## Locating the target density in a screen of crystals of space group P-6m2

Which of 14 crystals of space group P-6m2 has a density of 5.49 g/cm³, within 0.40 g/cm³? We calculate the density for one candidate at a time, with PET-OMat-S in UPET.

The candidates and their known mean atomic masses are listed below.

```
candidate   mean atomic mass (u)
AlInAs2                       73
Lu2AlAs3                     100
TiIr6SiGe5                   122
RbBa2PCl2                     77
InCu2Ag                       87
Na6GeS                        30
Cr6GeSn                       63
NbMoAs2                       85
Co3NiCu3Hg                    78
Ir3Ru3W2                     156
BaSrV2O6                      42
Zn3Ge3B2C2                    46
CsBa2PCl2                     85
TiNb3C2N2                     47
```

Among crystals of space group P-6m2, a higher mean atomic mass has mostly gone with a higher density in earlier results, and the choice follows this. Starting with Cr6GeSn, we obtain a density of 7.87 g/cm³. Above target. The next candidate, BaSrV2O6, has a lower mean atomic mass of 42 u and gives 5.06 g/cm³. A linear estimate from the last two results places the target near a mean atomic mass of 45 u. The closest remaining candidate is Zn3Ge3B2C2, at 46 u, which gives 5.75 g/cm³. This crystal fits the target within tolerance, so the search stops here.